For CdH6C2 (P2_1/c), we look for the pressure that gives a lattice parameter a of 6.777 Å within 0.020 Å. Each run is a calculation with rVV10 in the unnamed code. Runs are available at 0, 0.5, 1 and 2 GPa and at no other settings.

The run at 0 GPa serves as a starting point and gives 7.092 Å. The value obtained so far is too high. Since pressure usually shortens the lattice parameters, the next run uses 0.5 GPa, which gives 6.962 Å. A straight line through the last two runs reaches the target at about 1.21 GPa. The nearest available setting is 1 GPa, which gives 6.920 Å. The value moved toward the target without reaching it. Continuing in the same direction, 2 GPa gives 6.789 Å. This agrees with the target of 6.777 Å within the tolerance, which concludes the search after four runs.